We searched for the strain along the line at right angles to a shortest lattice vector under uniaxial stress at which the mean nearest-neighbour distance of MoTeSe (single layer) equals 2.5841 Å to within 0.0010 Å. All runs used Stillinger-Weber as implemented in LAMMPS. The accessible settings are restricted to -1.2, 0, +1.2 and +2.4 %.

The starting point was 0 %, which gave 2.5914 Å.

So far the result is too high. It is known that stretching a crystal usually moves its atoms apart. The search therefore moves to −1.2 %. There the value is 2.5847 Å. This lies within the tolerance of the target value. No further runs are needed.